I looked among 9 crystals that contain sodium for a minimum direct gap of 1.525 eV, within 0.100 eV. The minimum direct gap was calculated for one candidate after another, with PBE+D4 in CP2K. The crystal structures come from an earlier relaxation with PBE.

Below, each candidate is listed with its known mean atomic mass.

| candidate | structure | mean atomic mass (u) |
|---|---|---|
| Cs2Na2Sb2O5 | Cm | 57.76 |
| KNaTe | Pnma | 63.23 |
| NaS | P-62m | 27.52 |
| NaLi7O4 | P-43m | 11.30 |
| Na2ZnSi2O6 | Fdd2 | 23.96 |
| Na3AuO2 | R-3c | 49.66 |
| NaAuO2 | C2/m | 62.99 |
| NaC | I4_1/acd | 17.50 |
| NaCu7O4 | C2/m | 44.32 |

For crystals that contain sodium, earlier results indicate that a higher mean atomic mass mostly goes with a smaller value of minimum direct gap, and I chose the candidates with this in mind.

1. My first calculation was for NaCu7O4. The result is 0.716 eV.
2. Too low, so I looked for a lower mean atomic mass and took NaS (27.52 u). The result is 1.582 eV.

I therefore take this crystal as the answer to the search, after two runs in total.